Biaxial strain in the (001) plane required for a target strain normal to the plane in IrWO5 (Amm2)

At which biaxial strain in the (001) plane does the strain normal to the plane of IrWO5 (Amm2) come to -0.413 %, within 0.060 %? Calculations with r2SCAN in VASP are used to answer this. Results can be obtained for -1.6, -0.8, +0.8 and +1.6 %, and for no setting in between or beyond.

The initial run is at +0.8 %. It gives -0.308 %.

The last result is too high. Given that a crystal that is stretched in a plane usually gets thinner across it, the search moves to +1.6 %. This setting yields -0.592 %. The search ends without a setting inside the tolerance. Of the two neighbours +0.8 % and +1.6 %, which bracket -0.413 %, the closer result comes from +0.8 %, with -0.308 %. Interpolating linearly between them gives about +1.10 %.